### Finding a crystal with a wanted minimum direct gap among crystals of two elements

In this example, the question is which of 13 crystals of two elements has a minimum direct gap of 2.180 eV, within 0.200 eV. We calculate the minimum direct gap for one candidate at a time, using MS2 in GPAW. As a preparation step, all crystal structures were relaxed with PBE.

As a starting point, the known mean atomic mass of every candidate is listed in the table below.

| candidate | structure | mean atomic mass (u) |
|---|---|---|
| GaN | zinc blende | 42 |
| HfO2 | I4_1/amd | 70 |
| SnO2 | Pa-3 | 50 |
| PbTe | rock salt | 167 |
| CsI3 | Pnma | 128 |
| ZrSe2 | P4_2/nmc | 83 |
| HfO2 | rutile | 70 |
| ZrO2 | P4_2/nmc | 41 |
| TiO2 | Fd-3m | 27 |
| TiO2 | P4_2/nmc | 27 |
| MgO | rock salt | 20 |
| ZnO | rock salt | 41 |
| TiO2 | Pnma | 27 |

Among crystals of two elements, those with a higher mean atomic mass have mostly shown a smaller minimum direct gap in earlier results. That rule guides the choice here.

First on the list is ZrO2, which gives a minimum direct gap of 4.519 eV.

Because the result is too high, we choose CsI3, whose mean atomic mass of 128 u is higher. Its result is 2.310 eV.

Here we have found the crystal we wanted, after two runs.